At which pressure does the density of HfN (rock salt) come to 14.67 g/cm³, within 0.07 g/cm³? Calculations with PBEsol in the unnamed code answer the question. Runs exist only at the following settings: -2, -1, 0, 0.9, 2.1, 4.5, 9, 15, 22.5 and 30 GPa.

The search begins at 0 GPa, which gives 14.02 g/cm³.
So far the result is too low. Because pressure raises the density, the next run uses 0.9 GPa and obtains 14.06 g/cm³.
A linear estimate from the last two runs puts the target near 14.62 GPa. We run at 15 GPa, the closest setting available, and obtain 14.70 g/cm³.
This lies within the tolerance, so the search stops.

The following table records all runs from this section in the order they ran.

| pressure (GPa) | density (g/cm³) |
|---|---|
| 0 | 14.02 |
| 0.9 | 14.06 |
| 15 | 14.70 |